**Screening films that contain titanium by electron affinity**

Using PBE in CP2K 2026.2, I calculate the electron affinity of 8 films that contain titanium one at a time until one gives 6.03 eV within 0.08 eV. The crystal structures had been relaxed with r2SCAN before these calculations.

I list below the band gap of each candidate, as known from earlier calculations.

```
candidate       crystal structure    film  band gap (eV)
K2TiF6(10-10)               P-3m1  19.8 Å          4.919
Li2TiF6(001)             P4_2/mnm  13.6 Å          4.582
MgTi2O5(001)                 Cmcm   5.0 Å          2.726
TiGeO4(010)                  Cmmm   6.5 Å          1.766
TiSiO4(100)                  C2/m   8.9 Å          1.386
Zr2HfTiO8(010)               Cmmm  10.3 Å          1.553
MgTiO3(001)                  C2/m   6.4 Å          3.072
ZrTiO4(100)                  Pmma   9.7 Å          2.222
```

My choice was guided by earlier results for films that contain titanium. In these, a larger band gap mostly comes with a smaller electron affinity.

The first candidate is Li2TiF6(001), with an electron affinity of 3.72 eV. That is too low, so I take a crystal with a smaller band gap next: TiGeO4(010), with 1.766 eV. It gives 6.00 eV. So this crystal is the one I was looking for, found after two runs.